This record asks which of 13 crystals of space group I-4 has a minimum direct gap of 0.70 eV, to within 0.10 eV. The minimum direct gap is calculated for one candidate at a time with PBE in Quantum ESPRESSO. The candidates and their volumes per atom, as obtained in earlier calculations, are as follows:

```
candidate   volume per atom (Å³)
MgCu2SnS4                 21.189
MgZnCd2S4                 23.732
NaScW2O8                  12.097
Au2GePbSe4                29.056
AlGaCu2Te4                28.280
InPS4                     26.090
Zn2WMoO8                  14.350
TiSi4GeN8                 10.564
Si4GePbN8                 11.212
ZrHfGe2O8                 10.688
HfSi5N8                   10.704
ZnIn2Se4                  28.266
SiGeS4                    24.355
```

Earlier results for crystals of space group I-4 show that those with a larger volume per atom mostly have a smaller minimum direct gap, and this guided the choice of candidates.

The search begins with HfSi5N8, whose minimum direct gap comes out at 3.34 eV. With the result too high, the next choice is ZnIn2Se4, which has a larger volume per atom (28.266 Å³). The calculation gives 0.96 eV. Too high. Moving to a larger volume per atom, the search takes Au2GePbSe4, at 29.056 Å³, which returns 0.66 eV. This crystal meets the target within the tolerance, and the search finished after three runs.